Calculations with r2SCAN in GPAW 26.7.0, made for one candidate at a time, are used to identify which of 14 crystals that contain niobium has a formation energy of −3.358 eV/atom, within 0.080 eV/atom.

The table below gives the mean atomic mass of each candidate, which is available in advance.

```
candidate  structure  mean atomic mass (u)
NbN         P6_3/mmc                  53.5
NbCo2Pt      Heusler                 101.5
TaNbCN        P4/mmm                  75.0
TaNbS5            Pm                  62.0
Ta5NbC2N4         Cm                  89.8
LiNbSe3         C2/m                  67.4
TaNb3N4           C2                  64.5
NbWC          P4/nmm                  96.3
NbRe2Mo         C2/m                 140.3
KSrNbBiO6      F-43m                  52.5
Sc2TaNbO8       C222                  41.0
Li2NbSe2        Fmm2                  52.9
Hf4TiNbN6       P3m1                  78.2
NbMoSiC          R3m                  57.2
```

Guided by earlier results for crystals that contain niobium, in which a higher mean atomic mass mostly came with a higher formation energy, the search picks its candidates accordingly. For the first candidate, KSrNbBiO6, the formation energy comes out as −2.311 eV/atom. Too high a result leads to Sc2TaNbO8, a candidate with a lower mean atomic mass (41.0 u). The calculation gives −3.396 eV/atom. Since its value falls within the tolerance, this crystal is the one sought.